## Finding the thickness of a film with (11-20) faces that gives AlGa2As2P (P3m1) a chosen ionisation energy

At what thickness of a film with (11-20) faces does the ionisation energy of AlGa2As2P (P3m1) come to 5.25 eV, within 0.01 eV? I answered this with PBEsol calculations in GPAW 26.7.0. The calculations were limited to the settings 4, 6, 8 and 10 Å. Any answer therefore refers to one of these values rather than to a point in between.

At 4 Å, the first calculation gives 5.51 eV. The first run used the setting at one end of the available range, and the value it gave was too high. This meant that only the settings on one side of it were left to try, so the next run used 6 Å, which gave 5.28 eV. Since the last step did not go far enough, the next run was at 8 Å, further on. The result is 5.25 eV. The run at 8 Å gives 5.25 eV, close enough to 5.25 eV, and the search stopped here after three runs.